The task is to find the pressure that puts the density of HfPbSO2 (P4/mmm) at 9.145 g/cm³, with a tolerance of 0.030 g/cm³. We calculate with PBE, using CP2K. The available settings are 0, 2.5, 5, 7.5 and 10 GPa. There are no runs at any other setting.

At 0 GPa, the result is 8.473 g/cm³. Current value: too low. The physics says that pressure raises the density, so the next setting is 5 GPa, and it yields 8.824 g/cm³.

Draw a straight line through the last two points: it hits the target near 9.6 GPa. We take 10 GPa, the closest setting, and get 9.132 g/cm³. That is close enough to 9.145 g/cm³, within the tolerance, so the search ends after three runs.